# Finding the pressure that gives Y2GaInO6 (P-6m2) a chosen lattice parameter c

The aim is to find the pressure that gives Y2GaInO6 (P-6m2) a lattice parameter c of 11.7547 Å, to within 0.0200 Å. Runs with PBE in VASP settle the question. Runs are available only at the following settings: 0, 4, 8, 12 and 16 GPa.

Starting at 0 GPa, the calculation gives 11.9740 Å.

The value so far is too high. Since pressure usually shortens the lattice parameters, the next setting to try is 8 GPa, and it gives 11.7601 Å. This is close enough to 11.7547 Å, so no further runs are needed.